# Searching films that contain gallium for a given electron affinity

Using PBEsol in SIESTA, we go through 14 films that contain gallium one at a time, looking for an electron affinity of 3.54 eV within 0.06 eV. Before these calculations, the crystal structures were relaxed with a different method, r2SCAN.

For reference, these are the band gaps of the candidates from earlier calculations.

| candidate | crystal structure | film | band gap (eV) |
|---|---|---|---|
| AlGa3InP5(11-20) | R3m | 3.9 Å | 1.98 |
| Ga2In3Sb2As3(11-20) | R3m | 4.3 Å | 1.44 |
| AlGa2As2P(010) | Cm | 5.9 Å | 0.36 |
| GaInAsN(11-20) | P3m1 | 3.7 Å | 1.91 |
| GaIn4As5(11-20) | R3m | 8.5 Å | 1.01 |
| Ga3AlAs4(11-20) | P3m1 | 6.0 Å | 0.95 |
| AlGaInAs3(11-20) | P3m1 | 8.3 Å | 1.19 |
| Ga2PN(11-20) | P3m1 | 3.5 Å | 2.25 |
| Ga4BSb2As3(11-20) | R3m | 4.0 Å | 1.39 |
| Ga2InSb3(010) | Imm2 | 20.2 Å | 0.41 |
| GaInP2(11-20) | R3m | 8.0 Å | 1.33 |
| Al3GaBiAs3(11-20) | R3m | 8.3 Å | 0.81 |
| AlGaAsP(010) | Cm | 5.9 Å | 0.39 |
| Al2Ga3Sb5(100) | Imm2 | 4.3 Å | 1.24 |

For films that contain gallium, earlier results suggest a simple rule: a larger band gap mostly means a smaller electron affinity. We follow it here.

The first candidate, Ga2PN(11-20), comes out at 3.09 eV.

Below the target, so we choose GaInAsN(11-20), whose band gap of 1.91 eV is smaller, and obtain 3.37 eV.

That is too low, so next we take a crystal with a smaller band gap: Ga2In3Sb2As3(11-20), whose band gap is 1.44 eV. It gives 3.57 eV.

Close enough to 3.54 eV. This crystal is the one we were after.